To find where the band gap of Al2O3 (R-3c) equals 1.3 eV within 0.1 eV, we vary the share of Al replaced by In and calculate each setting with PBEsol in VASP. We compute this quantity only at 0, 25, 50, 75 and 100 %.

At 25 %, the calculation yields 3.6 eV. This is too high, and a single run does not show which way to go, so we add a second run at 50 %, which gives 2.4 eV. A straight line through the last two runs reaches the target at about 73 %. The nearest available setting, 75 %, gives 1.7 eV. A linear estimate from the last two runs puts the target near 89 %, so we run at 100 %, the closest available setting, and obtain 1.1 eV. The results for 75 % and 100 % enclose the target of 1.3 eV, but the available settings do not allow a closer approach. The nearest result comes from 100 % and equals 1.1 eV. Linear interpolation gives an estimate of about 92 % for the target.